Finding the right biaxial strain in the (001) plane for a target mean nearest-neighbour distance in Ge2SnPb (Pmn2_1)

For Ge2SnPb (Pmn2_1), I searched for the biaxial strain in the (001) plane that sets its mean nearest-neighbour distance to 2.6652 Å, within 0.0010 Å, using PBEsol in Quantum ESPRESSO. Only the following settings could be computed: -3, -2, -1 and 0 %.

The first calculation, at 0 %, comes out at 2.6732 Å. So far the value was too high. It is well established that stretching a crystal usually moves its atoms apart, so the next setting to try was -1 %, and it gave 2.6657 Å. This falls within the tolerance, and I stopped there.